A target elastic constant C13 among crystals of space group R32

Among 12 crystals of space group R32, we search for one with an elastic constant C13 of 178.76 GPa within 5.00 GPa, calculating each candidate separately with PBEsol in Quantum ESPRESSO.

Earlier calculations provide the formation energy of each candidate, as listed below.

```
candidate,formation energy (eV/atom)
Al2W3Mo3,-0.1603
ZrCdO3,-2.4739
YAlO3,-3.1945
TaV2N3,-1.3674
Al2Ru3Mo3,-0.1662
TaW2N3,-0.6583
ScGaO3,-2.7321
VW2N3,-0.7481
VMo2N3,-0.8617
KZn2BO3F2,-2.1663
Ta2VN3,-1.3555
AlInO3,-2.3020
```

The next candidate was chosen using a trend from earlier results for crystals of space group R32: a higher formation energy mostly goes with a higher elastic constant C13. ScGaO3 is calculated first, with a result of 132.82 GPa. The value lies below the target. The next candidate, KZn2BO3F2, has a higher formation energy of -2.1663 eV/atom and gives 8.27 GPa. KZn2BO3F2 moves the result away from the target instead of closer, so other factors besides the formation energy matter. The search goes on. Since the value is too low, the next candidate is Al2W3Mo3, with a higher formation energy of -0.1603 eV/atom. Its result is 176.47 GPa. This is within the tolerance, and the search ended after three runs with this crystal.